To find a crystal among 11 crystals of space group Pmm2 whose density equals 7.6 g/cm³ within 0.2 g/cm³, we calculated the density candidate by candidate using SevenNet-l3i5 in SevenNet 0.13.0.

The table below gives the known mean atomic mass for every candidate.

```
candidate   mean atomic mass (u)
VWCN                       65.20
Fe4TeSe3                   73.49
Al5InAs4P2                 50.95
Hf3SnO8                    65.18
Sr2TaBiO6                  66.12
MnCoNi3Pd3                 76.15
ZrHfSi2O8                  37.82
Na5In3O4                   43.62
Cu5AgSn2                   82.88
AlGaPN                     35.42
Ca3SbP                     54.59
```

Among crystals of space group Pmm2, earlier results indicate that a higher mean atomic mass is mostly accompanied by a higher density. This relation was used to select the next candidate.

We began with Sr2TaBiO6, for which the calculation yields 6.4 g/cm³.

This is below the target, so we turned to a crystal with a higher mean atomic mass, namely Fe4TeSe3 (73.49 u), which gives 7.5 g/cm³.

This candidate is accordingly the crystal in question, which brought the search to an end.